**Picking out one of the crystals that contain zinc by its band gap**

Goal: find a crystal among 13 crystals that contain zinc with a band gap of 1.993 eV ± 0.080 eV. Each candidate gets its own SOGGA run in VASP. Here is the formation energy for each candidate, taken from earlier calculations.

<table>
<tr><th>candidate</th><th>structure</th><th>formation energy (eV/atom)</th></tr>
<tr><td>ZnTe</td><td>rock salt</td><td>−0.15</td></tr>
<tr><td>ZnTe</td><td>P6_422</td><td>−0.24</td></tr>
<tr><td>Zn2CdSeS2</td><td>I-4m2</td><td>−0.65</td></tr>
<tr><td>Zr4Ti4ZnAg3</td><td>I4mm</td><td>−0.08</td></tr>
<tr><td>Zn3CdSeS3</td><td>R3m</td><td>−0.67</td></tr>
<tr><td>MgZn2SeS2</td><td>I-4m2</td><td>−0.90</td></tr>
<tr><td>Zn2BeSeS2</td><td>I-4m2</td><td>−0.76</td></tr>
<tr><td>Cu2ZnSnSe4</td><td>I-4</td><td>−0.34</td></tr>
<tr><td>Mg2Zn3TeSe4</td><td>R3m</td><td>−0.70</td></tr>
<tr><td>ZnTe</td><td>wurtzite</td><td>−0.35</td></tr>
<tr><td>MgZn3SeS3</td><td>R3m</td><td>−0.85</td></tr>
<tr><td>ZnCu2GeSe4</td><td>I-42m</td><td>−0.31</td></tr>
<tr><td>ZnCuTe2</td><td>P3m1</td><td>−0.12</td></tr>
</table>

Guide for the choice: in earlier results for crystals that contain zinc, those with a higher formation energy mostly have a smaller band gap. Starting with ZnTe (rock salt), the calculated band gap is 0.000 eV. The result is below the target, so the next candidate should have a lower formation energy. MgZn3SeS3 has −0.85 eV/atom and comes out at 1.996 eV. This result fits, so this crystal is the answer and the search ends.